We run CP2K with optB88-vdW on Ga2In3As5 (I-4m2) and change the biaxial strain in the (100) plane until the volume per atom lands on 27.263 Å³, within 0.030 Å³. We can only run calculations at -1.5, -1, -0.5 and 0 %, so those are the settings we have to work with.

We begin with 0 %, which gives 27.629 Å³. Right now we are too high. Here the physics helps: stretching a crystal usually gives it more volume. That points us to −0.5 %, which gives 27.444 Å³. A straight line through our last two results says about −0.99 %. We pick −1 %, the setting nearest to it, and get 27.262 Å³. This one lands close enough to 27.263 Å³, inside the tolerance, and the search ends.